Adjusting the biaxial strain in the (10-10) plane to bring Si3N4 (P6_3/m) to a target volume per atom

Si3N4 (P6_3/m): which biaxial strain in the (10-10) plane gives a volume per atom of 10.663 Å³, to within 0.020 Å³? Calculations with RPBE in SIESTA should answer this. We are restricted to -2.4, -1.6, -0.8 and 0 %. Any other setting cannot be run.

First run at 0 %: 10.790 Å³. -0.8 % next, because the value is too high and stretching a crystal usually gives it more volume. Result: 10.675 Å³. 10.675 Å³ at -0.8 % meets the target of 10.663 Å³. Done in two runs.